Using PET-OMAD-S in UPET, we search for the share of Zn replaced by Mg that gives ZnTe (zinc blende) a Debye temperature of 210.3 K, within 3.0 K. The choice is limited to 0, 25, 50, 75 and 100 %, because runs were possible only at these settings.

We start at 50 %, which gives 197.6 K. The value is too low. Since a single run does not show the direction, a second run follows at 100 %, giving 161.5 K.

A straight line through the last two runs reaches the target at about 32 %. The nearest available setting is 25 %, which gives 210.6 K. The result lies close enough to 210.3 K to count as a match, and the search stopped here.